### Screening of crystals that contain indium by band gap

The aim is to identify which of 10 crystals that contain indium has a band gap of 0.337 eV within 0.060 eV. Candidates are calculated one after another with revPBE in GPAW. Prior to these calculations, all structures were relaxed with PBEsol. For all candidates, the mean atomic mass is available in advance, as listed below.

<table>
<tr><th>candidate</th><th>structure</th><th>mean atomic mass (u)</th></tr>
<tr><td>GaInN2</td><td>P3m1</td><td>53</td></tr>
<tr><td>ScInN2</td><td>P-4m2</td><td>47</td></tr>
<tr><td>InP</td><td>zinc blende</td><td>73</td></tr>
<tr><td>AlGaIn2S6</td><td>Cm</td><td>52</td></tr>
<tr><td>AlGa2InAs4</td><td>Cm</td><td>73</td></tr>
<tr><td>ScAlGaInS6</td><td>Cm</td><td>45</td></tr>
<tr><td>AlGa3In2Sb6</td><td>P31m</td><td>100</td></tr>
<tr><td>In4Sb2AsP</td><td>Pm</td><td>101</td></tr>
<tr><td>In7As3P4</td><td>Cm</td><td>82</td></tr>
<tr><td>GaInSb2</td><td>P3m1</td><td>107</td></tr>
</table>

The choice of candidates is guided by earlier results for crystals that contain indium, in which a higher mean atomic mass mostly goes with a smaller band gap.

As the first candidate, GaInSb2 is calculated, and its band gap comes out as 0.000 eV. A lower mean atomic mass is sought in the next candidate because the last result lies below the target. This leads to AlGa3In2Sb6, with 100 u, which gives 0.000 eV. This result is below the target, so a crystal with a lower mean atomic mass is taken next: In7As3P4, whose mean atomic mass is 82 u. It gives 0.293 eV. With this result inside the tolerance, the crystal is identified as the one sought, after three runs.